## Finding the right band gap among crystals of space group I-4

Which of 9 crystals of space group I-4 has a band gap of 4.5 eV, within 0.1 eV? We calculate the band gap with LDA+U in SIESTA, one candidate at a time. The structures used here come from an earlier relaxation with PBEsol.

Here is the mean atomic mass of each candidate. These values are already known.

| candidate | mean atomic mass (u) |
|---|---|
| NaCuRe2O8 | 48.91 |
| LiAuRe2O8 | 58.69 |
| Al2AsPO8 | 23.99 |
| V2AsPO8 | 27.98 |
| NaAuRe2O8 | 60.03 |
| B2AsPO8 | 21.29 |
| NaInRe2O8 | 53.19 |
| KAuRe2O8 | 61.37 |
| CuAuRe2O8 | 63.41 |

Earlier results for crystals of space group I-4 link the two properties the opposite way: a higher mean atomic mass mostly comes with a smaller band gap. This holds for crystals of space group I-4, and we use it to guide the choice.

1. We begin with B2AsPO8 and get 4.8 eV.
2. We are above the target. So we look for a higher mean atomic mass. Al2AsPO8, at 23.99 u, gives 4.5 eV.

That is close enough to 4.5 eV. This crystal is the one we wanted.